### Which of the films with (10-10) faces has the wanted surface energy

This exercise looks for a surface energy of 3.3 J/m², within 0.1 J/m², among 12 films with (10-10) faces. Candidates are run one after the other with PET-OMat-S in UPET. Known values of the mean nearest-neighbour distance from earlier calculations are given for all candidates in the table below.

| candidate | crystal structure | film | mean nearest-neighbour distance (Å) |
|---|---|---|---|
| NiPd(10-10) | R-3m | 3.8 Å | 2.48 |
| TiVC2(10-10) | R-3m | 4.3 Å | 1.97 |
| RuMoP(10-10) | P-62m | 21.0 Å | 2.35 |
| MgSiN2(10-10) | R-3m | 5.7 Å | 1.89 |
| AlN(10-10) | wurtzite | 10.8 Å | 1.85 |
| GeSn(10-10) | NiAs type | 10.7 Å | 2.88 |
| NbVC2(10-10) | R-3m | 3.6 Å | 2.05 |
| CaAs(10-10) | P-62m | 18.0 Å | 2.79 |
| MnAl2Si(10-10) | P6_3/mmc | 3.4 Å | 2.25 |
| TiGaNi(10-10) | P-62m | 5.8 Å | 2.48 |
| InAs(10-10) | wurtzite | 14.9 Å | 2.66 |
| Zr2AlN(10-10) | P6_3/mmc | 8.5 Å | 2.37 |

Earlier results for films with (10-10) faces suggest a rule. Those with a larger mean nearest-neighbour distance mostly show a lower surface energy, and this steers the choice. For GeSn(10-10), the first candidate, the calculation gives 0.4 J/m². We need a higher value and therefore a smaller mean nearest-neighbour distance. The next candidate, MgSiN2(10-10) (1.89 Å), yields 3.2 J/m². MgSiN2(10-10) meets the target with 3.2 J/m². The search took two runs.